We want the strain along [010] under uniaxial stress at which Si3GeO8 (C2) has a transverse strain of −0.15 %, to within 0.03 %, and we find it with rigid-ion Morse calculations in LAMMPS. Results can be obtained for -2.4, -1.2, +1.2 and +2.4 % and nothing in between.

A first calculation at +1.2 % yields 0.29 %.

It is too high so far, but one run alone cannot tell us which way to move. A second run at −1.2 % gives −0.13 %. With this result inside the tolerance, the search is complete after two runs.